## Finding the pressure that gives Cu7Ag (P-6m2) the wanted lattice parameter a

So here's the problem: for Cu7Ag (P-6m2), what pressure gives a lattice parameter a of 4.067 Å, to within 0.005 Å? We'll work it out with EAM calculations in LAMMPS 22 Jul 2025. We can only run the calculation at a fixed set of settings, namely 0, 3, 6, 9 and 12 GPa.

At 6 GPa, the first calculation comes out at 4.095 Å. The current value is too high. It is known that pressure usually shortens the lattice parameters. Following that, the next setting is 12 GPa, with a result of 4.047 Å. A linear estimate from the last two points puts the target near 9.5 GPa. So we go to 9 GPa, the closest available setting, and get 4.070 Å. Since this is within the tolerance of the target value, there is no need for another run.